**Selection from crystals that contain zinc by effective electron mass**

Among 13 crystals that contain zinc, one with an effective electron mass of 0.17 mₑ to within 0.02 mₑ was sought. Candidates were calculated one at a time with LDA in VASP. Before these calculations, the structures had been relaxed with PBE. For reference, the table below lists the band gap of all candidates, taken from earlier calculations.

```
candidate	band gap (eV)
Zn2SiGeN4 (Pc)	2.4
MgZnSe2 (P6_3mc)	1.3
Zn2SiSnN4 (Pc)	1.2
ZnCd4S5 (Imm2)	0.9
Zn4Si2GeSnN8 (P1)	1.8
Y3ZnTlP4 (P-43m)	1.0
ZnCd4Se5 (Imm2)	0.3
MgZnF4 (P-42_1m)	4.4
Zn2CdSe2S (Cm)	0.7
Zn3CdSeS3 (Cm)	1.2
ScZn4InO7 (P6_3/mmc)	1.2
Zn2Cd3HgS6 (P3m1)	0.5
Zn5TeSe3S (Imm2)	0.7
```

In earlier results for crystals that contain zinc, a larger band gap usually came with a larger effective electron mass. Candidates were selected with this in mind.

1. The first candidate is Zn2CdSe2S, with a calculated effective electron mass of 0.08 mₑ.
2. Since the value is below the target, the next choice is Zn2SiSnN4, whose band gap is larger at 1.2 eV. The result is 0.18 mₑ.

This matches 0.17 mₑ within the tolerance, and the search ends with this crystal.